Which of 13 crystals of space group P4/mmm that contain selenium has an elastic constant C13 of 25 GPa, within 2 GPa? The elastic constant C13 is calculated with SevenNet-0 in SevenNet, one candidate at a time.

The table gives the mean nearest-neighbour distance of the candidates, known from earlier calculations.

<table>
<tr><th>candidate</th><th>mean nearest-neighbour distance (Å)</th></tr>
<tr><td>SnPb3Se4</td><td>3.0709</td></tr>
<tr><td>Zn2TeSe</td><td>2.7858</td></tr>
<tr><td>SnPb3Te3Se</td><td>3.1651</td></tr>
<tr><td>NaInSe</td><td>2.8835</td></tr>
<tr><td>CdPbSe2</td><td>2.9979</td></tr>
<tr><td>SrEuSe2</td><td>3.1197</td></tr>
<tr><td>Pb2TeSe</td><td>3.2034</td></tr>
<tr><td>Hg2TeSe</td><td>2.9922</td></tr>
<tr><td>CaOsSeO2</td><td>2.2561</td></tr>
<tr><td>Cd2TeSe</td><td>2.9780</td></tr>
<tr><td>TiPbSeO2</td><td>2.2810</td></tr>
<tr><td>Zr2SeN</td><td>2.5175</td></tr>
<tr><td>LaTiSeO2</td><td>2.2991</td></tr>
</table>

Earlier results for crystals of space group P4/mmm that contain selenium show that those with a larger mean nearest-neighbour distance mostly have a lower elastic constant C13. This guides the choice among the candidates. First comes SnPb3Se4. Its elastic constant C13 is 13 GPa. The value is too low. With a smaller mean nearest-neighbour distance of 2.9780 Å, Cd2TeSe is next and gives 40 GPa. The last two results, joined by a straight line, call for a mean nearest-neighbour distance near 3.0296 Å. Among those left, CdPbSe2 (2.9979 Å) is closest. It gives 26 GPa. The result lies within the tolerance, so this crystal is the one sought. The search took three runs.